This page tracks a search for the strain along [110] under uniaxial stress that brings the minimum direct gap of HfSnO4 (P-42_1m) to 2.72 eV within 0.01 eV, with each run done in CP2K 2026.2 at the rev-vdW-DF2 level. The crystal structures used here had been relaxed beforehand with r2SCAN. The settings open to us are -3, -1.5, 0, +1.5 and +3 %, and no runs are possible in between.

Starting from +3 %, the result is 2.43 eV. The first run used the setting at the very end of the range, and its result came out too low. That leaves only the settings on one side of it, so the next run used +1.5 %, which gave 2.52 eV.

Fitting a straight line through the two most recent results gives about -1.8 %, and the nearest setting, -1.5 %, yields 2.66 eV. A linear estimate based on the last two runs suggests about -2.8 %, so the next run is at -3 %, which comes out at 2.72 eV. That is close enough to the target of 2.72 eV, and no further runs are needed.